Finding the pressure that gives AlBN2 (P-6m2) a target effective electron mass

The aim of this search is to find the pressure at which the effective electron mass of AlBN2 (P-6m2) reaches 0.678 mₑ, within 0.020 mₑ. Each run is a PW91 calculation in PySCF 2.15.1. Before these calculations, the structures had been relaxed with a different method, rVV10. Only the settings 0, 2, 4 and 6 GPa can be computed.

Starting at 0 GPa, the calculation returns 0.831 mₑ. With the first run at the edge of the available settings already too high, the search can only continue in one direction. It proceeds to 2 GPa, where the result is 0.680 mₑ. The search is complete after two runs, because this value is within the tolerance.